Candidates from crystals that contain rhodium for a given net spin moment per atom

Target: a net spin moment per atom of 1.31 μB, within 0.04 μB, for one of 13 crystals that contain rhodium. Calculations are done one at a time with PBE in VASP 6.6.1. Known mean nearest-neighbour distance values for the candidates, from earlier calculations:

```
candidate,structure,mean nearest-neighbour distance (Å)
CoRh,P4/nmm,2.5325
MnRhBiAs,P3m1,2.6104
FePdRh2,P4mm,2.6533
Co2PtRh,R-3m,2.6229
Co3Rh,Cmc2_1,2.5149
Fe5CuRh4,P4/m,2.5674
AgRh,P4/mmm,2.7303
MnNiRhGe,F-43m,2.5819
Fe2Rh2N,P4/mmm,2.1117
CoRh,P3m1,2.5248
FeRh2Sb,I4/mmm,2.7376
Co8RhRu,P3m1,2.4909
CoRh7Ru6,P3m1,2.6439
```

Guide for the choice: in earlier results for crystals that contain rhodium, a larger mean nearest-neighbour distance mostly comes with a smaller net spin moment per atom. Starting with CoRh7Ru6, the net spin moment per atom comes out at 0.11 μB. The result lies below the target. The next candidate therefore has a smaller mean nearest-neighbour distance: Fe2Rh2N, at 2.1117 Å, which gives 1.30 μB. It meets the target of 1.31 μB. This is the crystal sought.